This search goes through 10 gallium vacancies to find a defect formation energy of 1.80 eV within 0.20 eV. The calculations use PET-OMat-S+D3(BJ) in UPET, one candidate at a time. The table below gives the maximum shift of a host atom of each candidate. All values come from earlier calculations.

```json
[
  {"candidate": "Ga2In2TeSe3", "crystal structure": "P3m1", "defect": "Ga vacancy (site 2 of 2), −3% biaxial strain in the (0001) plane, cell of 31 atoms", "max. shift of a host atom (Å)": 1.2},
  {"candidate": "AlGa5As6", "crystal structure": "P3m1", "defect": "Ga vacancy (site 1 of 5), cell of 47 atoms", "max. shift of a host atom (Å)": 0.4},
  {"candidate": "AlGaO3", "crystal structure": "R3c", "defect": "Ga vacancy, cell of 39 atoms", "max. shift of a host atom (Å)": 0.2},
  {"candidate": "Ga2In3As2P3", "crystal structure": "R3m", "defect": "Ga vacancy (next to 3 As and 1 P), cell of 29 atoms", "max. shift of a host atom (Å)": 0.3},
  {"candidate": "Ga3As2P", "crystal structure": "P3m1", "defect": "Ga vacancy (next to 1 As and 3 P), +0.5% biaxial strain in the (0001) plane, cell of 23 atoms", "max. shift of a host atom (Å)": 0.4},
  {"candidate": "Ga3InTeSe3", "crystal structure": "P3m1", "defect": "Ga vacancy (next to 1 Ga and 3 Se), −0.75% biaxial strain in the (0001) plane, cell of 31 atoms", "max. shift of a host atom (Å)": 2.3},
  {"candidate": "GaInN2", "crystal structure": "Cm", "defect": "Ga vacancy (site 2 of 3), cell of 35 atoms", "max. shift of a host atom (Å)": 0.3},
  {"candidate": "AlGaInN3", "crystal structure": "P3m1", "defect": "Ga vacancy, −1.5% biaxial strain in the (0001) plane, cell of 23 atoms", "max. shift of a host atom (Å)": 0.2},
  {"candidate": "GaSBr", "crystal structure": "Pmmn", "defect": "Ga vacancy, cell of 23 atoms", "max. shift of a host atom (Å)": 1.2},
  {"candidate": "GaSb", "crystal structure": "zinc blende", "defect": "Ga vacancy, cell of 31 atoms", "max. shift of a host atom (Å)": 0.4}
]
```

Earlier results are available for gallium vacancies. They show that the defect formation energy mostly falls as the maximum shift of a host atom rises, so a larger maximum shift of a host atom points to a lower defect formation energy. This guides the selection.

For the Ga vacancy in Ga3As2P, the first candidate, the defect formation energy is 3.83 eV.

The result is above the target. A larger maximum shift of a host atom is chosen next: the Ga vacancy in Ga2In2TeSe3, with 1.2 Å, which gives 1.88 eV.

This crystal meets the target within the tolerance. The search is complete.